Task: among 10 crystals of four elements, find one whose band gap is 0.5 eV, within 0.1 eV. The band gap comes from r2SCAN+D3(BJ) calculations in GPAW, done one at a time. The structures were relaxed with a different method, r2SCAN, before these calculations. The table below gives the mean atomic mass of each candidate, known in advance.

```
candidate,mean atomic mass (u)
Al2TeSeS (Cc),59
Al2InSbAs2 (Imm2),73
CsGeIBr2 (P4/mmm),98
Al6GaBP8 (P1),31
AlGa2SbAs2 (I-4m2),73
GaAgHg2S4 (I-42m),88
AlIn5As4P2 (Pmm2),80
In4Cu4Se5S3 (Imm2),75
Al2InBi2As (Cm),110
AlGaIn2As4 (Cm),78
```

For crystals of four elements, earlier results show that the band gap is mostly smaller where the mean atomic mass is higher. This helps in choosing which candidate to try.

First comes Al2InSbAs2, with a band gap of 0.9 eV. The value lies above the target, so the next candidate needs a higher mean atomic mass. AlIn5As4P2, with 80 u, gives 0.7 eV. A straight line through the last two results puts the target at a mean atomic mass of about 87 u. Of the remaining candidates, GaAgHg2S4 comes nearest, with 88 u, and gives 0.6 eV. This crystal meets the target, which ends the search after three runs.